At which share of Hf replaced by V does HfC (rock salt) have a lattice parameter a of 3.165 Å, within 0.020 Å? We answer this question with PET-OMat-S calculations in UPET. Only the settings 0, 33.3, 66.7 and 100 % are open to us for calculations.

The first run, at 66.7 %, gives 3.062 Å. This is too low, and one run does not show which way to move, so we make a second run at 0 %. It gives 3.284 Å. We fit a straight line to the last two runs and find the target at roughly 36 %. Running at 33.3 %, the nearest available setting, gives 3.179 Å. This lies within the tolerance of the target, so the search ends after three runs.